I want to know at which pressure the mean nearest-neighbour distance of HfTi5Si6 (Pmmm) reaches 2.560 Å, within 0.003 Å. I answer this with PBEsol calculations in GPAW. The available runs cover 0, 5, 10 and 20 GPa and nothing in between.

The run at 10 GPa comes out at 2.590 Å.

At this point the value was too high, and it is known that pressure usually brings the atoms closer together. Following that, I tried 20 GPa, which gave 2.559 Å. This result meets the target within the tolerance, and two runs were enough.